# The ionisation energy across films that contain hydrogen and the search for a chosen value

Calculations with r2SCAN in the unnamed code are used to search 13 films that contain hydrogen for one whose ionisation energy comes to 5.93 eV, allowing a deviation of 0.10 eV, with one candidate calculated at a time. Previous calculations supply the band gap of all candidates considered here, which are listed in the following table.

\begin{tabular}{lrrr}
\hline
candidate & crystal structure & film & band gap (eV) \\
\hline
RbGaSbH(11-20) & P3m1 & 4.4 Å & 1.43 \\
Li2HIO(001) & Pnma & 13.0 Å & 4.40 \\
Rb3B3H8Cl4(001) & – & 10 Å, Cl at the surface & 1.68 \\
CdHClO(11-20) & P6\_3mc & 7.3 Å & 3.60 \\
LaHS(100) & P4/nmm & 16.3 Å & 0.86 \\
Li2HCl(10-10) & R-3m & 4.8 Å & 4.17 \\
SrCdSnH2(11-20) & P3m1 & 11.9 Å & 0.53 \\
InHO2(100) & Pmn2\_1 & 11.7 Å & 2.16 \\
MgH2(001) & rutile & 4.5 Å & 3.70 \\
NaHO(010) & P2\_1/m & 15.2 Å & 3.11 \\
CaPbH4(100) & Pmn2\_1 & 9.0 Å & 1.32 \\
LiH(110) & rock salt & 8.5 Å & 3.81 \\
Si3SnH(100) & – & 13 Å, H-capped, H at the surface & 1.08 \\
\hline
\end{tabular}

Among films that contain hydrogen, a larger band gap has mostly gone together with a higher ionisation energy in earlier results, which provides a guide for the search. The search opens with Rb3B3H8Cl4(001), for which the ionisation energy comes to 4.01 eV. With the value too low, the next choice is MgH2(001), which has a larger band gap of 3.70 eV and gives 5.25 eV. Since this is too low, a crystal with a larger band gap is taken next: Li2HIO(001), with a band gap of 4.40 eV, which gives 6.05 eV. Drawing a straight line through the two most recent results places the target near a band gap of 4.29 eV, so Li2HCl(10-10), the closest of those left at 4.17 eV, is calculated next and yields 5.93 eV. This crystal thus meets the target of 5.93 eV, which concludes the search.